Search over 13 crystals with the half-Heusler structure for a lattice parameter a of 5.5554 Å, within 0.0300 Å. One PBEsol calculation per candidate, run in Quantum ESPRESSO 7.5. Each candidate's mean atomic mass is known in advance, as follows:

<table>
<tr><th>candidate</th><th>mean atomic mass (u)</th></tr>
<tr><td>LiHgN</td><td>73.85</td></tr>
<tr><td>HfNiGe</td><td>103.27</td></tr>
<tr><td>HfPdGe</td><td>119.18</td></tr>
<tr><td>LiAgO</td><td>43.60</td></tr>
<tr><td>VNiAs</td><td>61.52</td></tr>
<tr><td>HfAgSn</td><td>135.02</td></tr>
<tr><td>HfPtGe</td><td>148.73</td></tr>
<tr><td>NbRhPb</td><td>134.34</td></tr>
<tr><td>TaTlPt</td><td>193.47</td></tr>
<tr><td>ZnAlPt</td><td>95.81</td></tr>
<tr><td>HfRuTe</td><td>135.72</td></tr>
<tr><td>HfIrAs</td><td>148.54</td></tr>
<tr><td>TiCoBi</td><td>105.26</td></tr>
</table>

In earlier results for crystals with the half-Heusler structure, mean atomic mass and lattice parameter a mostly rise together: a higher mean atomic mass goes with a larger lattice parameter a. The next candidate is chosen on that basis. HfRuTe is calculated first and gives 6.2422 Å. The result is too high. Moving to a lower mean atomic mass, VNiAs at 61.52 u gives 5.5458 Å. That is within the tolerance around the target of 5.5554 Å, so this crystal is the answer. The search took two runs.